### Which of the crystals that contain titanium has the wanted density of states near the Fermi level

Search over 12 crystals that contain titanium for a density of states near the Fermi level of 0.872 states/eV per atom, within 0.020 states/eV per atom. Method: SCAN. Program: VASP 6.6.1. One candidate per run. Before these calculations, all structures had been relaxed with PBEsol. Candidates and their known mean atomic mass:

```
candidate  structure  mean atomic mass (u)
Ba2TiNbO6     P4/mmm                 51.14
ZrHfTiN3        I4mm                 59.93
TiTa2VC4        C2/m                 63.59
Zr3TiN4        Pm-3m                 47.20
TiNbCo6       P4/mmm                 61.80
TiNiSi4         R-3m                 36.48
TiMoSi4         Amm2                 42.69
TiCuW2           R3m                119.77
LaTi2PbO6        R32                 53.78
TiCu          P4/nmm                 55.71
Ti3MoN4         Cmmm                 36.95
TiInO3           R3c                 42.14
```

In earlier data on crystals that contain titanium, candidates whose mean atomic mass is higher mostly also have a density of states near the Fermi level that is higher. The next pick relies on this.

The first candidate is ZrHfTiN3. Its density of states near the Fermi level is 0.334 states/eV per atom. That is too low. So the next candidate has a higher mean atomic mass: TiCuW2, with 119.77 u. It gives 1.024 states/eV per atom. Above the target. A lower mean atomic mass is needed, so TiTa2VC4 comes next, with 63.59 u. Its result is 0.396 states/eV per atom. No match found. Going by the results so far and the search rule, the wanted crystal should have a mean atomic mass from 63.59 u to 119.77 u. No untried candidate has a mean atomic mass in this range. The closest result was 1.024 states/eV per atom, for TiCuW2.